Required biaxial strain in the (010) plane for a target volume per atom in Al8Cu3Ru (C222)

Task: find the biaxial strain in the (010) plane at which the volume per atom of Al8Cu3Ru (C222) reaches 15.004 Å³, within 0.020 Å³. Calculations use PET-MAD-S 1.6 in UPET 0.3.1. The run grid is fixed at -1, 0, +1 and +2 %. Points between these settings cannot be run.

First run, at 0 %: 14.858 Å³.

The last result was too low. The next step follows because stretching a crystal usually gives it more volume. It is +2 %, which gives 15.177 Å³.

By a straight line through the last two results, the target lies at about +0.9 %. Closest setting: +1 %. It gives 15.015 Å³.

This falls within the tolerance, and the search is done.